Target: a mean nearest-neighbour distance of 2.5428 Å for In6TeS5 (single layer), within 0.0005 Å. Setting varied: strain along a shortest lattice vector under uniaxial stress. Each run is calculated with PBEsol in GPAW 26.7.0. The workflow accepts -1.5, -0.75, 0, +0.75 and +1.5 % as settings and no others.

At -0.75 %, the first run yields 2.5388 Å. The result is too low, and because stretching a crystal usually moves its atoms apart, the search moves to +0.75 %. This run gives 2.5442 Å. Since the runs at -0.75 % and +0.75 % bracket the target, the next run is placed at 0 %. The result is 2.5429 Å. This is within the tolerance of the target, and the search ends after three runs.

The following table records every run in the sequence in which it was carried out.

```
strain (%)  mean nearest-neighbour distance (Å)
-0.75                                    2.5388
0.75                                     2.5442
0                                        2.5429
```